We search for the strain along [111] under uniaxial stress that brings the mean nearest-neighbour distance of Si3SnC4 (P-43m) to 1.8994 Å ± 0.0020 Å. All runs use r2SCAN in the unnamed plane-wave code. Only the settings -3.6, -2.4, -1.2 and 0 % can be used.

The first run, at 0 %, gives 1.9398 Å.

So far the value is too high. We know that stretching a crystal usually moves its atoms apart. The search therefore moves to −1.2 % and obtains 1.9254 Å.

A linear estimate from the last two runs puts the target near −3.4 %. We run at −3.6 %, the closest setting, and get 1.9002 Å.

This lies within the tolerance. The search stops here, after three runs.